For Ga3AsP2 (Cmc2_1), the lattice parameter b depends on the share of Ga replaced by In. We look for the setting that gives 7.200 Å, within 0.030 Å, using PET-OMAD-S in UPET 0.3.1. Not every setting can be computed. The runs are limited to 0, 16.7, 66.7, 83.3 and 100 %.

The first run, at 100 %, gives 7.274 Å. The first setting tried was the outermost one available. The value it produced was too high. Only one direction is left open. The next run uses 66.7 % and returns 7.088 Å. The last two runs define a straight line. It meets the target at about 87 %, so we take the nearest setting, 83.3 %. The result is 7.180 Å. That is close enough to 7.200 Å, and we can stop here.